Question: which of 13 crystals of space group P3m1 has a maximum zone-centre phonon frequency without LO shift of 154.7 cm⁻¹, within 20.0 cm⁻¹? The maximum zone-centre phonon frequency without LO shift is calculated for one candidate at a time with r2SCAN in the unnamed code. From earlier calculations, the bulk modulus of each candidate is:

```
candidate,bulk modulus (GPa)
Al3As2P,80.50
Ti3Al2WC2,167.09
Al3CuAg,104.06
InAlN2,167.84
GeSnPb4,34.46
ZrHfCN,244.72
WMoB,284.21
AlGaBN3,232.33
AlGa2In3As6,63.74
GaIn5SbAs5,55.24
GaIn3N4,148.98
AlGa2In3N6,163.24
CuPdSnSb,100.74
```

Guided by earlier results for crystals of space group P3m1, where a higher bulk modulus mostly came with a higher maximum zone-centre phonon frequency without LO shift, the search picks candidates accordingly.

A first calculation for AlGa2In3N6 returns 767.2 cm⁻¹. Next, GeSnPb4, picked for its lower bulk modulus of 34.46 GPa because the last value was too high. It returns 167.2 cm⁻¹. The crystal meets the requirement, so no further candidates are checked. Total: two runs.